The aim is to find, among 11 crystals that contain phosphorus, a crystal whose minimum direct gap comes to 2.084 eV within 0.070 eV. The minimum direct gap of one candidate at a time is calculated with PBEsol in the unnamed plane-wave code. Earlier calculations supply the formation energy of the candidates, and the table below gathers these values.

```
candidate             formation energy (eV/atom)
Al6AsP5 (P3m1)                            -0.551
AlGa2SbP2 (Imm2)                          -0.277
Ga4SbAsP2 (Cm)                            -0.276
Ga5AsP3N (Imm2)                           -0.288
Al2AsP (Pmn2_1)                           -0.505
Cs4P2S5 (Cm)                              -0.914
MgGeAsP (I2_12_12_1)                      -0.261
AlGaSbP (Pmm2)                            -0.236
MgP2O6 (C2/m)                             -2.255
AlGa5P6 (Cm)                              -0.437
GaInAsP (Pmc2_1)                          -0.265
```

For crystals that contain phosphorus, earlier results show that the formation energy and the minimum direct gap mostly move in opposite directions, with a higher formation energy usually meaning a smaller minimum direct gap. This pattern guided which candidates were tried. For Al2AsP, the first crystal tried, the result is 1.270 eV. That result is too low, so the next candidate is a crystal with a lower formation energy: Cs4P2S5, whose formation energy is -0.914 eV/atom. It gives 2.184 eV. That result is too high, so the next candidate is a crystal with a higher formation energy: Al6AsP5, whose formation energy is -0.551 eV/atom. It gives 2.125 eV. That result matches the target of 2.084 eV, so this crystal is the one that was sought.